For GaAs (zinc blende), the share of As replaced by P is sought that gives a lattice parameter a of 5.5593 Å to within 0.0100 Å. Each setting is evaluated with PBE+D3 in SIESTA 5.4.2. Calculations are available only at 0, 25, 50, 75 and 100 %, so the question can be answered only for these settings.

The search begins at 0 %, where the result is 5.7403 Å. Because the opening run at the extreme end of the range already produced a value above the target, the search could move in one direction only. At 25 % the result was 5.6779 Å. A straight line through the last two runs reaches the target at about 73 %. The nearest available setting is 75 %, which gives 5.5613 Å. That value is acceptable, and the search is complete.

The runs described above are listed below in the order in which they were carried out.

| share replaced (%) | a (Å) |
|---|---|
| 0 | 5.7403 |
| 25 | 5.6779 |
| 75 | 5.5613 |